# Matching the strain normal to the plane of TiSi2O6 (C2) to a goal through the biaxial strain in the (100) plane

At what biaxial strain in the (100) plane does the strain normal to the plane of TiSi2O6 (C2) come to 0.19 %, within 0.03 %? Calculations with PBEsol in VASP 6.6.1 answer this. The available settings are limited to -1, -0.5, +0.5 and +1 %.

We start at -0.5 % and get 0.13 %. Our current value is too low, and a crystal that is stretched in a plane usually gets thinner across it. The search therefore moves to -1 %, which gives 0.28 %. Here the search finds no suitable setting. Neighbours -1 % and -0.5 % give results on either side of 0.19 %, and both are outside the tolerance. The best we can do is -0.5 %, at 0.13 %. Interpolating in a straight line between the two results, the target would be reached at about -0.70 %.